The task is to find, among 14 crystals that contain oxygen, one with a minimum direct gap of 7.382 eV within 0.300 eV. Candidates are calculated one by one with G0W0@PBE in VASP. Before these calculations, the structures had been relaxed with PBEsol.

Known values of the mean atomic mass for all candidates:

\begin{tabular}{lrr}
\hline
candidate & structure & mean atomic mass (u) \\
\hline
ScBiO3 & R3c & 60.4 \\
ZrHfTi2O8 & P-4m2 & 41.1 \\
K3AuO & Pm-3m & 66.1 \\
Sc2AlGaO6 & P-6m2 & 28.3 \\
Be3CdO4 & Pm & 25.4 \\
YCuO2 & R-3m & 46.1 \\
BeO & P4\_2/mnm & 12.5 \\
SiO2 & P4\_12\_12 & 20.0 \\
WO3 & P6/mmm & 58.0 \\
GaInBi2O6 & P-6m2 & 69.8 \\
Ba2TaAlO6 & P4/mmm & 57.9 \\
SiGeO4 & C222\_1 & 27.5 \\
Hf2TiSiO8 & I-4m2 & 46.7 \\
Si2GeSnO8 & Cmm2 & 31.3 \\
\hline
\end{tabular}

For crystals that contain oxygen, earlier results link a higher mean atomic mass to a smaller minimum direct gap in most cases. The choice of the next candidate follows this trend.

1. First comes K3AuO. Its minimum direct gap is 0.885 eV.
2. The result is too low. A crystal with a lower mean atomic mass follows, SiO2 at 20.0 u, and gives 8.707 eV.
3. By a linear estimate, the target lies at a mean atomic mass of about 27.8 u. The next candidate is SiGeO4, nearest at 27.5 u, with a result of 7.448 eV.

This is the crystal that was looked for, and the search stops here.